Among 13 crystals that contain lithium, we search for one whose elastic constant C44 equals 58.38 GPa to within 2.00 GPa. Each candidate is calculated in turn with PBE in the unnamed plane-wave code. For each candidate, the table below lists the volume per atom obtained in earlier calculations.

```
candidate           volume per atom (Å³)
LiZnCu2 (P4/mmm)                   12.70
Li2ZnSeO (P4/mmm)                  12.87
Li3AgBrCl3 (I4mm)                  20.44
LiMgP (P-62m)                      15.90
Li2PtSb (F-43m)                    16.08
Li2TaPO6 (R-3)                      9.12
Li2CdSiSe4 (I-4)                   24.90
LiPb (CsCl type)                   22.71
LiAgS (I4/mmm)                     23.09
Li2MgSn (P4/mmm)                   19.41
Li2MgZnAg4 (R-3m)                  16.63
LiSn2BiO6 (P4/mmm)                 13.45
LiI3O8 (P-4)                       15.65
```

Within crystals that contain lithium, earlier results link a larger volume per atom to a lower elastic constant C44 in most cases, which offers a guide for the search.

The first candidate is LiMgP, and its elastic constant C44 comes out as 33.54 GPa. Since the value is too low, we move to a crystal with a smaller volume per atom, namely Li2ZnSeO at 12.87 Å³. Its result is 53.97 GPa. Fitting a straight line to the last two results places the target at a volume per atom of about 12.22 Å³. Among those left, LiZnCu2 with 12.70 Å³ comes closest, and the calculation returns 58.49 GPa. This crystal is therefore the one being looked for, and the search stops.